We look for a crystal with an effective hole mass of 0.79 mₑ, within 0.04 mₑ. There are 12 crystals of four elements to choose from. Each candidate is calculated on its own, with r2SCAN in GPAW. The structures used here come from an earlier relaxation with LDA, which is another method. We already know the minimum direct gap of every candidate from earlier calculations:

| candidate | minimum direct gap (eV) |
|---|---|
| AlCdS2Cl (P2/m) | 2.322 |
| InCdS2Cl (P2/m) | 1.372 |
| Ba2ZrTiO6 (Fm-3m) | 2.916 |
| ScCdS2Cl (P2/m) | 1.327 |
| Al2In2As3P (Pm) | 1.401 |
| Ga4Sb2AsP (I-4) | 1.241 |
| AlGa2InS6 (R3) | 1.918 |
| LuAlGa2S6 (R3) | 1.668 |
| ScAlGa2S6 (R3) | 1.561 |
| Ga5InAs3P3 (P3m1) | 0.684 |
| RbKIBr (R3m) | 4.658 |
| B3AsPN (P3m1) | 0.443 |

Which candidate comes next? For crystals of four elements, earlier results help. A larger minimum direct gap there mostly means a larger effective hole mass. For B3AsPN, the first candidate, the effective hole mass is 0.27 mₑ. This falls short. We try AlGa2InS6, with a larger minimum direct gap of 1.918 eV. It gives 0.63 mₑ. From the last two points, a straight line suggests a minimum direct gap near 2.574 eV. We take AlCdS2Cl, which has 2.322 eV. The result is 0.80 mₑ. So this crystal is the one we wanted. We stop.